Target volume per atom for Si4Ge3C (P-43m): search over the strain along [111] under uniaxial stress

This section finds the strain along [111] under uniaxial stress that gives Si4Ge3C (P-43m) a volume per atom of 19.58 Å³. The tolerance is 0.01 Å³. GFN1-xTB calculations in tblite are used. Only the settings 0, +1, +2 and +3 % can be used.

The first run, at +2 %, gives 19.68 Å³.
The last result is too high, and stretching a crystal usually gives it more volume. The next setting is 0 %. It yields 19.49 Å³.
Drawing a straight line through the last two results gives about +0.9 %. At +1 %, the nearest setting, the result is 19.58 Å³.
The target is met within the tolerance, and the search is complete.